The question here is at which biaxial strain in the (100) plane the strain normal to the plane of ZnCu2GeS4 (Ama2) reaches 1.9 %, within 0.2 %. I answer it with calculations using PET-OMat-S in UPET. For reference, the settings that can be run are -1.5, -0.75, +0.75 and +1.5 %. Values in between cannot be computed directly.

The run at +1.5 % comes out at −1.8 %. So far the result is too low. It is known that a crystal that is stretched in a plane usually gets thinner across it. That points to +0.75 % as the next setting, and it gives −0.9 %. Linearly, the last two runs point to about −1.58 %. The run at −1.5 %, as close as the settings allow, gives 1.8 %. With this result inside the tolerance, the search is complete after three runs.